Searching among mercury-doped crystals for a wanted change in volume per atom

We want to find, among 11 mercury-doped crystals, a crystal with a change in volume per atom of 2.3 %, allowing 0.1 % either way. The change in volume per atom is calculated for one candidate after another with MACE-MPA-0 in MACE. The table below lists the distance to the site's neighbours of each candidate, taken from earlier calculations.

```
candidate	crystal structure	defect	mean distance to neighbours (Å)
YZn	CsCl type	Hg-doped, cell of 32 atoms	3.169
GaAlN2	Pmc2_1	Hg-doped, cell of 32 atoms	2.228
Al2GaAs3	P3m1	Hg-doped, cell of 24 atoms	2.633
MgAlB4	Immm	Hg-doped, cell of 24 atoms	2.561
Ga5SbAs2P2	R3m	Hg-doped, cell of 30 atoms	2.640
ZnAg2SiS4	Pc	Hg-doped, cell of 32 atoms	2.579
Ag2BiO3	Pc	Hg-doped, cell of 24 atoms	2.079
BP	zinc blende	Hg-doped, cell of 54 atoms	2.341
Ga2In2SbAs3	R3m	Hg-doped, cell of 32 atoms	2.678
Al2Ga3As5	Imm2	Hg-doped, cell of 30 atoms	2.650
AlGaIn2Sb4	Pmm2	Hg-doped, cell of 32 atoms	2.830
```

For mercury-doped crystals, earlier results suggest that a larger distance to the site's neighbours usually goes with a smaller change in volume per atom. This helps us decide which candidate to try.

We start with Hg-doped Ga5SbAs2P2. The calculation gives 1.3 %.

We are below the target, so we go to Hg-doped BP, whose distance to the site's neighbours of 2.341 Å is smaller. This gives 2.6 %.

Too high. The next candidate should have a larger distance to the site's neighbours, so we take Hg-doped MgAlB4, at 2.561 Å, and get 4.7 %.

The rule of thumb did not hold for Hg-doped MgAlB4, whose result moved away from the target. Other things besides the distance to the site's neighbours play a role, so the search goes on. To bring the value down toward the target, we try Hg-doped Al2GaAs3, with a larger distance to the site's neighbours of 2.633 Å. The result is 2.2 %.

This is within the tolerance of the target, so this crystal is the one we were looking for.